At what biaxial strain in the (0001) plane does the band gap of Sc3InN4 (R-3m) reach 0.620 eV, to within 0.006 eV? We answer this with calculations using PBE in VASP 6.6.1. Calculations are possible at -0.8, 0, +0.8 and +1.6 %, but not at any setting in between.

Starting at 0 %, we obtain 0.675 eV. This is too high. With only one run it is not clear which way to go, so a second run is made at −0.8 %. It gives 0.617 eV.

The target of 0.620 eV is met within the tolerance, and the search ends here. For exactly 0.620 eV, interpolation between the runs gives about −0.759 %.